The task was to find which of 10 crystals of space group R-3m that contain palladium had an elastic constant C12 of 169.9 GPa, within 1.0 GPa. The elastic constant C12 was calculated with EAM in LAMMPS for one candidate at a time. The table below lists the volume per atom of each candidate, taken from earlier calculations.

```
candidate  volume per atom (Å³)
Co3Pd2                     12.9
Zr2FePd3                   16.7
Fe3Pd2                     13.1
Fe4Pd3                     13.2
CoNi3Pd4                   13.2
FeCo2Pd4                   13.5
Co4Ag3Pd                   14.0
Co2Ni4Pd                   11.7
Ni3Pd                      12.1
Co2Ni2Pd                   12.0
```

Earlier results showed a trend for crystals of space group R-3m that contain palladium: those with a larger volume per atom mostly had a higher elastic constant C12. This guided which candidate was tried. For the first candidate, Co3Pd2, the elastic constant C12 was 142.1 GPa. Since the result was below the target, I moved to a larger volume per atom and took Co4Ag3Pd (14.0 Å³). This gave 128.4 GPa. The result for Co4Ag3Pd moved away from the target, against the rule of thumb, which showed that the volume per atom was not all that mattered. The search continued. To bring the value up, a candidate with a larger volume per atom was needed. The choice was Zr2FePd3, at 16.7 Å³, and its result was 169.6 GPa. This crystal was therefore the one sought, found after three runs.